Crystals that contain strontium: selection by minimum direct gap

The task is to find, among 10 crystals that contain strontium, one with a minimum direct gap of 3.1 eV to within 0.1 eV. Candidates are calculated one by one with PBEsol in the unnamed code.

The table below lists the formation energy for each candidate, taken from earlier calculations.

\begin{tabular}{lrr}
\hline
candidate & structure & formation energy (eV/atom) \\
\hline
SrSn2PbO6 & P4/mmm & -1.847 \\
Sr2CaHf3O9 & P4/mmm & -3.336 \\
SrTiGa2O6 & P4/mmm & -1.971 \\
SrSc2HfO6 & Imm2 & -3.405 \\
SrCaTi2O6 & Fm-3m & -3.219 \\
Sr4TiSnO8 & C2/m & -2.813 \\
Sr2ZrHfO6 & Fm-3m & -3.351 \\
Sr2NF & Fd-3m & -1.924 \\
Sr3Bi2O8 & R-3m & -1.769 \\
SrCaH4 & Pmn2\_1 & -0.599 \\
\hline
\end{tabular}

Earlier results for crystals that contain strontium show that those with a higher formation energy mostly have a smaller minimum direct gap. This guides the choice of candidate.

Starting with SrSc2HfO6, one obtains 3.9 eV.

The value lies above the target, so Sr4TiSnO8, whose formation energy of −2.813 eV/atom is higher, is calculated next, giving 3.3 eV.

With the result above the target, SrTiGa2O6 follows, having a formation energy of −1.971 eV/atom, which is higher. Its result is 0.8 eV.

Outcome: no match found. The results gathered, taken together with the rule that steered the search, place the formation energy of the wanted crystal between −2.813 eV/atom and −1.971 eV/atom. No remaining candidate has a formation energy in that interval. Closest result: Sr4TiSnO8, with 3.3 eV.